Finding the biaxial strain in the (0001) plane that gives TiAsCl (P3m1) a target band gap

Calculations with LDA in Elk 10.4.9 are used to find out at which biaxial strain in the (0001) plane the band gap of TiAsCl (P3m1) equals 0.417 eV, to within 0.010 eV. Before these calculations, the structures had been relaxed with a different method, PBE+D3(BJ). The set of settings for which runs can be carried out is fixed to -1, -0.5, 0, +0.5 and +1 %.

The search starts at 0 %, where the result is 0.455 eV.

That is higher than needed. To find out which way to go, a second run is made at -0.5 %, with the result 0.390 eV.

The target of 0.417 eV lies between the results for -0.5 % and 0 %, which are neighbouring settings, but neither result is within the tolerance. The closest is -0.5 %, with 0.390 eV. A straight line between the two results reaches the target at about -0.29 %.